The thickness of a film with (111) faces that brings the band gap of Mg2Si (antifluorite) to 0.818 eV ± 0.020 eV is sought, using HSE06@PBE in GPAW 26.7.0. Geometries come from an earlier relaxation with PBEsol. Only the following settings are available for runs: 7.3, 11, 14.6 and 18.3 Å.

At 11 Å, the result is 0.998 eV. This is too high, and one run does not show which direction lowers it. A second run at 14.6 Å gives 0.894 eV. Not far enough yet. A run further on, at 18.3 Å, gives 0.829 eV. That meets the target within the tolerance. The search stops here after three runs.